The aim is to find the biaxial strain in its plane at which WMoTe4 (single layer) has an ionisation energy of 4.94 eV, to within 0.01 eV. Calculations were performed with PBEsol using the unnamed code. Calculations are available only at the following settings: 0, +0.8, +1.6 and +2.4 %.

A first calculation at 0 % gives 4.84 eV. A value that is too low at the outermost setting leaves only one direction open. This was the outcome of the first run, and the search continued with +0.8 %, which gave 4.87 eV.

From the last two points, a linear estimate puts the target at roughly +2.67 %. The nearest setting is +2.4 %, where the result is 4.94 eV. This is within the tolerance, and the search ends here.